Which of 11 crystals that contain tin has a band gap of 1.9 eV, within 0.2 eV? We calculated the band gap with mBJ in VASP 6.6.1, one candidate at a time. Structural relaxation had been done with PBE before these calculations.

The known mean atomic mass of every candidate is listed below.

```
candidate          structure  mean atomic mass (u)
SnS2                   Fd-3m                  60.9
ZnSnAsP           I2_12_12_1                  72.5
V4Co4Si3Sn             P-43m                  53.5
SnO2                    I4/m                  50.2
HfZn2SnO6                 R3                  52.4
SrSnO3      cubic perovskite                  50.9
PdSnSe                 P2_13                 101.4
Ge2SnTe2Se              Imm2                  99.7
ZnSnO3                   R-3                  46.4
SiGeSn2O8               C2/m                  38.8
SnPbF4                  P2_1                  67.0
```

We guided the choice by a trend seen in earlier results for crystals that contain tin. Those with a higher mean atomic mass mostly show a smaller band gap. The first calculation, for SrSnO3, gives 2.5 eV. To lower the result, we chose SnS2, whose mean atomic mass is higher (60.9 u). This gives 2.0 eV. Its value matches 1.9 eV within the tolerance, so this crystal is the one we looked for.